Strain along [001] under uniaxial stress required for a target transverse strain in LaYAl2O6 (P4/mmm)

Search over strain along [001] under uniaxial stress for LaYAl2O6 (P4/mmm). Goal: transverse strain -0.42 % ± 0.04 %. Each run uses PBEsol in VASP 6.6.1. Runs are available only at -1.6, -0.8, +0.8 and +1.6 %.

Run 1 at +0.8 % yields -0.20 %. The last result was too high. Given that a crystal that is stretched in one direction usually shrinks across it, +1.6 % is chosen next. It yields -0.39 %. The result lies within tolerance. Total: two runs.